We search 17 crystals that contain mercury for an elastic constant C11 of 62.4 GPa, within 2.0 GPa, calculating one candidate at a time with Stillinger-Weber in LAMMPS 22 Jul 2025. Each candidate has already had its mean nearest-neighbour distance calculated, and these earlier results are summarised below.

```
candidate    structure  mean nearest-neighbour distance (Å)
Hg2TeSe          P-4m2                                2.686
Hg7Se3S4           R3m                                2.560
Cd5Hg2TeS6         R3m                                2.544
Zn3HgTe4          P3m1                                2.656
Zn4HgTe5           I-4                                2.657
CdHg2Te2S         P3m1                                2.660
Hg4TeSe3         P-43m                                2.661
Zn3HgTe3Se         R3m                                2.613
Cd2Hg2TeSe3       P3m1                                2.649
Hg6Se5S           P3m1                                2.607
Hg5Te4Se           I-4                                2.720
Hg4Te3Se          P3m1                                2.733
Zn6HgTe7           R3m                                2.649
Hg5Se2S3           R3m                                2.559
Zn2HgS3         P6_3mc                                2.366
Zn4Hg4SeS7        P3m1                                2.421
Cd3HgTe3S         P3m1                                2.691
```

Among crystals that contain mercury, a larger mean nearest-neighbour distance has mostly gone together with a lower elastic constant C11 in earlier results. This trend, which we apply only within crystals that contain mercury, guides our choice.

The first candidate is Hg5Se2S3, whose elastic constant C11 comes out at 92.3 GPa. The result is too high, so we pick Hg5Te4Se, which has a larger mean nearest-neighbour distance of 2.720 Å. Its calculation gives 61.6 GPa. This crystal satisfies the target of 62.4 GPa, which ends the search.